The aim was to identify, among 13 films that contain sulfur, a crystal whose electron affinity is 3.937 eV to within 0.060 eV, with each candidate calculated in turn by LDA in SIESTA. The geometries were taken from earlier relaxations performed with PBEsol. The band gap of each candidate is known from earlier calculations and is listed in the following table.

| candidate | crystal structure | film | band gap (eV) |
|---|---|---|---|
| CdPb2SeS2(10-10) | P-3m1 | 14.2 Å | 0.78 |
| ZnCdSeS(11-20) | P3m1 | 6.0 Å | 2.23 |
| ZnCd3Se2S2(010) | Cm | 10.3 Å | 1.77 |
| HfSO(001) | P2_13 | 8.4 Å | 2.02 |
| Na2SO4(010) | Fddd | 12.2 Å | 4.31 |
| InTlS2(11-20) | P6_3/mmc | 5.7 Å | 0.93 |
| Hg4TeSeS2(010) | Cm | 10.8 Å | 0.68 |
| InAgSeS(11-20) | R3m | 3.8 Å | 2.67 |
| PtTeS(11-20) | P3m1 | 3.8 Å | 0.72 |
| MgZn2S3(11-20) | P3m1 | 3.9 Å | 3.24 |
| Zn3BeSeS3(11-20) | R3m | 3.8 Å | 3.54 |
| Mg2SeS(010) | Pmmn | 21.3 Å | 1.75 |
| LiGaS2(100) | Pmn2_1 | 13.3 Å | 2.19 |

In earlier results for films that contain sulfur, crystals with a larger band gap mostly had a smaller electron affinity, which guides the selection here.

The first candidate is Mg2SeS(010), with a calculated electron affinity of 3.299 eV. Since the result falls short of the target, we moved to a smaller band gap and calculated Hg4TeSeS2(010) (0.68 eV), obtaining 4.643 eV. A linear estimate from the last two results places the target near a band gap of 1.24 eV. The closest remaining candidate is InTlS2(11-20), with 0.93 eV. It gives 3.975 eV. Since this lies within the tolerance, this crystal is the one that was looked for, and three runs were needed in all.